## Selecting one of the crystals of space group Amm2 that contain carbon by its Young's modulus

Among 12 crystals of space group Amm2 that contain carbon, we look for a Young's modulus of 233 GPa. A deviation of up to 10 GPa is accepted. Candidates are calculated one by one with PET-OMat-S, using UPET.

From earlier calculations, the formation energy of each candidate is known:

| candidate | formation energy (eV/atom) |
|---|---|
| Li4P3C2N | -0.2119 |
| CoCuBC | 0.3654 |
| HfTa3CN3 | -1.1019 |
| Ta2Cr3CN4 | -0.6193 |
| Ta2Nb3CN4 | -1.0024 |
| TaNb5C6 | -0.1544 |
| Ta2WMoC4 | -0.2463 |
| Ta2V3CN4 | -0.9780 |
| Y2GaRe4GeC2 | -0.2827 |
| Ta2W3CN4 | -0.5832 |
| Ti6BC3 | -0.5410 |
| YIrC2 | -0.3453 |

In crystals of space group Amm2 that contain carbon, formation energy and Young's modulus mostly move in opposite directions: a higher formation energy goes with a lower Young's modulus. Earlier results show this, and we use it here. We start with Ta2W3CN4. The result is 486 GPa. Too high. We move to a higher formation energy and pick TaNb5C6, whose formation energy is -0.1544 eV/atom. This gives 231 GPa. That matches the target. The search stops here.